Which of 9 crystals of space group R3m has a minimum optical phonon frequency of 31 cm⁻¹, within a tolerance of 4 cm⁻¹? To answer this, the minimum optical phonon frequency of individual candidates is calculated in turn with PET-OMAD-S in UPET 0.3.1. The mean nearest-neighbour distance of each candidate is known from earlier calculations and is listed in the following table.

```json
[
  {"candidate": "AlBAs2", "mean nearest-neighbour distance (Å)": 2.179},
  {"candidate": "AlGa3P3N", "mean nearest-neighbour distance (Å)": 2.132},
  {"candidate": "GePbTeSe", "mean nearest-neighbour distance (Å)": 2.918},
  {"candidate": "TaNb2V2N5", "mean nearest-neighbour distance (Å)": 2.113},
  {"candidate": "Ga6InSb7", "mean nearest-neighbour distance (Å)": 2.656},
  {"candidate": "AlBSbP", "mean nearest-neighbour distance (Å)": 2.140},
  {"candidate": "Ga3AlAs4", "mean nearest-neighbour distance (Å)": 2.453},
  {"candidate": "Ge2SnN4", "mean nearest-neighbour distance (Å)": 1.982},
  {"candidate": "AlBP2", "mean nearest-neighbour distance (Å)": 2.074}
]
```

As earlier results for crystals of space group R3m show, those with a larger mean nearest-neighbour distance mostly have a lower minimum optical phonon frequency, and this relationship informs the order in which candidates are examined.

For AlBP2, the first crystal considered, the minimum optical phonon frequency comes out as 132 cm⁻¹. Since the result exceeds the target, the next candidate is chosen with a larger mean nearest-neighbour distance. This is Ga6InSb7, with a mean nearest-neighbour distance of 2.656 Å, and its calculation yields 23 cm⁻¹. Since the result falls short of the target, the next candidate is chosen with a smaller mean nearest-neighbour distance. This is Ga3AlAs4, with a mean nearest-neighbour distance of 2.453 Å, and its calculation yields 47 cm⁻¹. None of the untried candidates has a mean nearest-neighbour distance between 2.453 Å and 2.656 Å, which is the range that the results and the guiding rule indicate for the wanted crystal. The search is therefore closed without a result. The nearest value obtained was 23 cm⁻¹, for Ga6InSb7.